This search looked for a crystal among 11 crystals that contain cobalt whose formation energy came to -0.6797 eV/atom within 0.0300 eV/atom, calculating each candidate in turn with PBEsol in the unnamed code.

Values of the mean nearest-neighbour distance, taken from earlier calculations, were available for all candidates and are listed below.

```
candidate          mean nearest-neighbour distance (Å)
CoPdGe2 (Pmc2_1)                                 2.369
CoW7 (C2/m)                                      2.687
Al3Co2 (P-3m1)                                   2.399
TiCoO3 (R-3)                                     1.902
Ta2CoNi (Pmmm)                                   2.658
CoNi2Rh (C2/m)                                   2.484
VCoB2 (I-4m2)                                    1.958
V6CoRh (Pm-3)                                    2.367
CdCoTeSe (Cm)                                    2.428
TaAl2Co3 (Cm)                                    2.437
Co2NiSe4 (spinel)                                2.282
```

The choice of candidates followed earlier results for crystals that contain cobalt, in which a larger mean nearest-neighbour distance mostly came with a higher formation energy.

The search started with V6CoRh, for which the result was -0.2719 eV/atom. This was too high, so a crystal with a smaller mean nearest-neighbour distance came next: Co2NiSe4, with 2.282 Å. It gave -0.3952 eV/atom. The result exceeded the target, and VCoB2, whose mean nearest-neighbour distance was 1.958 Å, was chosen for its smaller mean nearest-neighbour distance. It gave -0.6618 eV/atom. This crystal was the one sought, and no further candidates were examined.